The aim is to find the biaxial strain in the (0001) plane at which MoS2 (R3m) has a volume per atom of 17.51 Å³ to within 0.04 Å³, using PET-MAD-S 1.6+D3(BJ) in UPET 0.3.1. Calculations can only be run at the following settings: -3, -2, -1 and 0 %.

At -2 % the result is 17.19 Å³.

The current value is too low. As stretching a crystal usually gives it more volume, 0 % is the sensible next step, and it gives 17.80 Å³.

The last two points, joined by a straight line, meet the target at about -1.0 %. We used -1 %, the nearest setting, which gives 17.49 Å³.

That is within the tolerance of the target, so the search stops here.

For reference, the table below gives every run in the order it was made.

| strain (%) | volume per atom (Å³) |
|---|---|
| -2 | 17.19 |
| 0 | 17.80 |
| -1 | 17.49 |